Calculations with PBEsol in VASP 6.6.1 are used to locate the biaxial strain in the (001) plane at which CoNi3Si2Ge2 (Pm) has a volume per atom of 12.43 Å³, within 0.01 Å³. Calculations are available only at 0, +0.75, +1.5 and +2.25 %.

The search starts at +1.5 %, where the result is 12.53 Å³.

So far the value is too high. It is known that stretching a crystal usually gives it more volume. The next run accordingly used 0 % and obtained 12.35 Å³.

A straight line through the previous two results crosses the target at about +0.67 %. Taking the nearest available setting, +0.75 %, yields 12.44 Å³.

The value falls within the tolerance, which ends the search after three runs.